**Which strain along [100] under uniaxial stress brings Ge4PbO9 (C2) to the desired band gap**

The question was at which strain along [100] under uniaxial stress the band gap of Ge4PbO9 (C2) comes to 4.210 eV, within 0.006 eV. I answered it by calculations with LAK in VASP. The structures were not relaxed in these calculations but had been relaxed with r2SCAN before. As it stands, we can compute results at 0, +1.2, +2.4 and +3.6 % and at no other settings.

A first run at 0 % gave a value of 4.339 eV. With the extreme setting of the first run giving too high a result, every remaining candidate lay on a single side of it. Of these, +2.4 % was tried next, and the calculation returned 4.256 eV. Drawing a straight line through the last two results, one arrives at about +3.7 %. The closest setting available is +3.6 %, and it gave 4.210 eV. With this result the target is met within the tolerance, after three runs.